For RuWO4 (Cmmm), the biaxial strain in the (001) plane is sought at which its strain normal to the plane comes to -1.2 %, within 0.3 %, by means of PBE calculations performed with GPAW 26.7.0. Calculations are available only at -2.4, -1.2, +1.2 and +2.4 %, so the answer can be given only in terms of these settings.

The first run, at -2.4 %, gives 3.2 %. It is established that a crystal that is stretched in a plane usually gets thinner across it. As the value found up to this point is too high, the search continued at +1.2 %, where the calculation gave -1.2 %. Since this agrees with the target of -1.2 % within the tolerance, no further runs are needed.